For SiGe3 (P-4m2), the aim is to locate the biaxial strain in the (001) plane at which the mean nearest-neighbour distance equals 2.429 Å within 0.002 Å. The runs below were done with PBEsol in Quantum ESPRESSO. Calculations for this entry are available only at 0, +1.2, +2.4 and +3.6 %.

The opening run is made at 0 % and comes out at 2.416 Å.

Given that stretching a crystal usually moves its atoms apart, a result that is too low calls for a move toward +2.4 %. The run there gives 2.441 Å.

A straight line through the last two runs reaches the target at about +1.2 %. The nearest available setting is +1.2 %, which gives 2.429 Å.

The value is close enough to the target of 2.429 Å, which ends the search after three runs.